Among 8 tin-doped crystals that contain sulfur, I looked for one with a substitution energy of -1.05 eV, within 0.10 eV. I calculated the substitution energy with PET-MAD-S 1.6 in UPET, one candidate at a time.

The table below lists the distance to the site's neighbours of each candidate, taken from earlier calculations.

| candidate | crystal structure | defect | mean distance to neighbours (Å) |
|---|---|---|---|
| CuSbS2 | Pnma | Sn-doped, cell of 32 atoms | 2.628 |
| Cu3AsS4 | I-42m | Sn-doped, cell of 32 atoms | 2.414 |
| CdS | wurtzite | Sn-doped, cell of 48 atoms | 2.745 |
| InCuSeS | R3m | Sn-doped, cell of 28 atoms | 2.692 |
| GaCuS2 | R-3m | Sn-doped, cell of 28 atoms | 2.643 |
| Ga3SbS4 | I4/mmm | Sn-doped, cell of 32 atoms | 2.748 |
| Cu2SiS3 | Cc | Sn-doped, cell of 36 atoms | 2.439 |
| Cu3SbS4 | I-42m | Sn-doped, cell of 32 atoms | 2.432 |

I chose candidates using a trend from earlier results for tin-doped crystals that contain sulfur. Within this group, a larger distance to the site's neighbours is mostly accompanied by a higher substitution energy. First I calculated Sn-doped InCuSeS and got 1.50 eV. The result was above the target, so the next run was Sn-doped Cu3AsS4, with its smaller distance to the site's neighbours of 2.414 Å. It gave -1.15 eV. With this result within the tolerance, the search is over after two runs, and this is the crystal I was after.